The question here is which biaxial strain in the (001) plane sets the band gap of PdH12C12N2Cl4 (P-1) to 2.51 eV, within 0.01 eV, and we answer it with HSE06+D3 calculations in VASP 6.6.1. Only the settings -1, -0.5, 0, +0.5 and +1 % are open to calculation.

A first calculation at 0 % gives 2.46 eV.

The result falls short of the target, but one run alone does not indicate the direction. A second run at +0.5 % gives 2.42 eV.

A straight line through the last two runs reaches the target at about −0.62 %. The nearest available setting is −0.5 %, and it gives 2.48 eV.

Drawing a straight line through the last two results, we expect the target at about −1.00 %. The nearest setting, −1 %, yields 2.50 eV.

With this value inside the tolerance, no further run is needed.